Goal: find the share of In replaced by Al that brings the lattice parameter a of ScInN2 (C2/m) to 13.368 Å, give or take 0.040 Å. Method: LDA, code: VASP. The setup allows runs at 0, 33.3, 66.7 and 100 % and at nothing in between.

A first calculation at 66.7 % yields 13.440 Å. Above target. To learn which way the value moves, we run at 33.3 % as well and obtain 13.768 Å. We moved in the wrong direction. The next run is at 100 %, on the other side, and gives 13.254 Å. The search ends without a match. The target of 13.368 Å lies between the results for 66.7 % and 100 %, which are neighbouring settings, but neither result is within the tolerance. The closer one is 66.7 %, with 13.440 Å. A straight line between the two results reaches the target at about 80 %.